ScInN2 (R-3m): the biaxial strain in the (10-10) plane needed for a target density

Calculations with PBE in SIESTA determine at which biaxial strain in the (10-10) plane the density of ScInN2 (R-3m) reaches 6.208 g/cm³, to within 0.010 g/cm³. No setting other than 0, +1, +2 and +3 % can be run.

Run one, at +3 %: 6.029 g/cm³. The current value is too low, and stretching a crystal usually lowers its density. This points to +1 % as the next setting. It gives 6.201 g/cm³. That result meets the target of 6.208 g/cm³ within the tolerance. The search stops after two runs.